The question is at which biaxial strain in its plane the mean nearest-neighbour distance of ZrSeS (single layer) reaches 2.6162 Å, within 0.0008 Å. I answered it with SevenNet-l3i5+D3(BJ) calculations in SevenNet 0.13.0. The settings available to me are 0, +0.5, +1 and +2 %, and nothing in between.

The first run, at +1 %, gives 2.6203 Å.
Right now the value is too high. Since stretching a crystal usually moves its atoms apart, I moved to +0.5 %. The value there is 2.6165 Å.
At +0.5 % I get 2.6165 Å, which is within tolerance. That ends the search after two runs.